Here the task is to tune the biaxial strain in the (11-20) plane until the Fermi velocity of YGa2 (P6/mmm) is 6.16 ×10⁵ m/s, within 0.01 ×10⁵ m/s. The runs are done with optB86b-vdW in VASP. Before these calculations, all structures were relaxed with PBEsol. The available runs cover -2.25, -1.5, -0.75 and 0 %, and no other settings.

At 0 %, the first calculation gives 6.39 ×10⁵ m/s. With -1.5 %, the next run gives 6.27 ×10⁵ m/s. This is the only direction left, because the first run used the last setting at one end of the range and its value was too high. Fitting a straight line through the last two runs gives about -2.87 % for the target. The next run is therefore at -2.25 %, the nearest available setting, and gives 6.16 ×10⁵ m/s. The result is within the tolerance, and the search is finished after three runs.